At which strain along [001] under uniaxial stress does the volume per atom of NaMgAs (P4/nmm) reach 23.46 Å³, within 0.02 Å³? Calculations with PBE in VASP answer this. Runs can only be done at -1.5, -0.75, 0, +0.75 and +1.5 %. Nothing in between is available.

The first run, at 0 %, gives 23.36 Å³. We know that stretching a crystal usually gives it more volume. With the value so far too low, the next setting to try is +1.5 %. It gives 23.55 Å³. A straight line through the two latest runs crosses the target at about +0.79 %. The run at +0.75 %, nearest to this, gives 23.45 Å³. The target of 23.46 Å³ is met within the tolerance, and the search finishes after three runs.